We look for the biaxial strain in the (001) plane at which Sr2TiRuO6 (P4/mbm) has a mean nearest-neighbour distance of 2.109 Å, within 0.001 Å. The runs use SevenNet-l3i5 in SevenNet. The search is limited to -2, -1, 0, +1 and +2 %. Runs at other settings are not possible.

We start at 0 %. The result is 2.101 Å.

So far the result is too low. We know that stretching a crystal usually moves its atoms apart. This points to +2 %, which gives 2.109 Å.

That is close enough to 2.109 Å. The search stops after two runs.